Finding the pressure at which the volume per atom of InCo4Bi (P-6m2) is 14.0 Å³, within 0.1 Å³, took several PET-OMat-S calculations in UPET, which I describe below. Runs are possible only at 0, 3, 6 and 12 GPa, so that is the set of settings to choose from.

To begin with I tried 0 GPa, which gave 14.6 Å³. The value so far was too high, and since pressure lowers the volume per atom, the next setting had to lie on the side that corrects this. I chose 3 GPa, which gave 14.3 Å³. Drawing a straight line through the last two results puts the target at roughly 6.0 GPa. The closest setting I could use was 6 GPa, and there the result was 14.0 Å³. This run, at 6 GPa, gave 14.0 Å³, which is close enough to 14.0 Å³, and so three runs were enough.